**Crystals that contain sulfur: search for a crystal with the required density**

The task was to find which of 9 crystals that contain sulfur has a density of 6.85 g/cm³, within 0.10 g/cm³. The density was calculated for one candidate at a time with PBEsol in VASP.

The mean atomic mass was known for each candidate in advance:

```
candidate   structure  mean atomic mass (u)
Hg3SeS2          P31m                   124
HgPb3SeS3          Pm                   125
V2SeS            C2/m                    53
Ta3SnS6      P6_3/mcm                    85
Mg5TeS4          R-3m                    38
MgHg5Se3S3         Pm                   113
Na2In2SeS3         Cm                    56
ZrSnPb2S6          Cm                    82
Pb2P2S7            C2                    64
```

Among crystals that contain sulfur, earlier data showed mean atomic mass and density mostly rising together: a higher mean atomic mass usually meant a higher density. Candidates were picked accordingly. The initial candidate, Na2In2SeS3, yielded a density of 4.36 g/cm³. Too low. The next candidate, MgHg5Se3S3, had a higher mean atomic mass (113 u) and gave 7.05 g/cm³. Since the value exceeded the target, Ta3SnS6 was chosen for its lower mean atomic mass of 85 u. The result was 6.88 g/cm³. The search ended with Ta3SnS6, whose result of 6.88 g/cm³ met the target. It required three runs in all.